Target: electron affinity of 5.043 eV ± 0.100 eV among 11 single layers. Candidates are calculated one by one with PBE+SOC in GPAW 26.7.0. The crystal structures had been relaxed with PBEsol before these calculations. Earlier calculations give the band gap of each candidate:

```
candidate  band gap (eV)
CaHI                 3.6
HfSn2Se6             0.2
CaHBr                4.2
VReS4                1.2
Zr2HfSe6             0.2
Hf2TeSe3             0.0
MoSe2                1.4
Hf2SeS3              0.7
MgO                  3.0
ZnCdF4               4.0
CaHCl                3.9
```

The choice of candidates follows a trend seen earlier for single layers. Those with a larger band gap mostly have a smaller electron affinity.

The first candidate is MgO. Its electron affinity comes out as 1.946 eV. Below target. Next is HfSn2Se6, with a smaller band gap of 0.2 eV: 5.670 eV. Linear estimate: target near band gap 0.7 eV. Hf2SeS3, at 0.7 eV, is closest among those left and gives 5.111 eV. That is within the tolerance around the target of 5.043 eV, so this crystal is the answer. The search took three runs.